The aim was to find the biaxial strain in the (001) plane at which the effective electron mass of TaAlO4 (C2/m) reached 1.17 mₑ, within 0.01 mₑ. This was done with PBE calculations in CP2K. Only the settings -3.6, -2.4, -1.2 and 0 % were available for the runs.

Starting at 0 %, the first result was 1.27 mₑ. At the outermost setting the value was too high. This left the settings on one side only, and of these -1.2 % was taken next. It gave 1.21 mₑ. A linear estimate from the last two runs put the target at about -2.0 %, so the next run was made at the nearest available setting, -2.4 %. It gave 1.17 mₑ. The result lay within the tolerance of the target, so the search for 1.17 mₑ was complete after three runs.